This entry records a search for the strain along [0001] under uniaxial stress at which Ti2NbN3 (P-3m1) has a uniaxial stress of 4.0 GPa, to within 0.4 GPa. All runs use PET-OMat-S in UPET. Calculations could be carried out only at the following settings: -1.5, -0.75, +0.75 and +1.5 %.

The series began at −1.5 %, with a result of −3.3 GPa. Given that more stretching needs more tensile stress, a value that is too low indicates on which side the next setting should lie. Accordingly, −0.75 % was chosen and gave −1.6 GPa. According to a linear estimate based on the last two runs, the target lies at about +1.72 %. The nearest possible setting is +1.5 %, and it gave 4.1 GPa. The target is thus met within the tolerance, and the search concludes.

A complete record of the runs, arranged in the order in which they were performed, is given below.

```
strain (%)  uniaxial stress (GPa)
−1.5                         −3.3
−0.75                        −1.6
1.5                           4.1
```